Calculations with PBE in SIESTA are used to find the pressure at which the mean nearest-neighbour distance of Ni2SbAs (P-6m2) equals 2.476 Å to within 0.002 Å. Only the settings 0, 2, 4 and 8 GPa were available for the runs.

At 8 GPa, the first run yields 2.454 Å. It is known that pressure usually brings the atoms closer together. With the present value too low, the next run therefore uses 2 GPa, which yields 2.486 Å. Linear estimation from the last two runs gives about 3.9 GPa. Of the available settings, 4 GPa lies nearest, and it yields 2.475 Å. Here the tolerance is met, and the search stops after three runs in total.